Screening of elemental crystals by elastic constant C11

The search covers 13 elemental crystals and seeks an elastic constant C11 of 107.68 GPa, within 9.00 GPa. The elastic constant C11 of each candidate is calculated separately with PET-MAD-S 1.6 in UPET 0.3.1. Earlier calculations give the volume per atom of each candidate, listed in the following table.

```
candidate,volume per atom (Å³)
Pb (hcp),31.307
Rb (bcc),93.689
Bi (bcc),30.990
Li (bcc),21.364
Hf (hcp),22.517
Ag (hcp),17.470
Na (hcp),37.817
Na (bcc),37.633
Ir (fcc),14.295
Sn (Pm-3m),28.633
Pd (P6_3/mmc),14.944
Tl (hcp),30.062
Ti (P6/mmm),17.124
```

Among elemental crystals, a larger volume per atom mostly goes with a smaller value of elastic constant C11, according to earlier results. The search makes use of this.

The calculation for Ir, taken first, yields 474.15 GPa. Too high a value calls for a larger volume per atom, so Na (hcp) (37.817 Å³) follows. It gives 7.50 GPa. A linear estimate from the last two results puts the target near a volume per atom of 32.767 Å³. The nearest remaining candidate is Pb (31.307 Å³), which yields 54.01 GPa. The last two results, joined by a straight line, point to a volume per atom of about 23.795 Å³. Hf, with 22.517 Å³, is the closest remaining candidate and gives 145.89 GPa. A straight line through the last two results places the target at a volume per atom of about 26.172 Å³. Of the remaining candidates, Sn comes closest with 28.633 Å³, and it gives 106.58 GPa. With this result the search for a crystal matching 107.68 GPa is complete.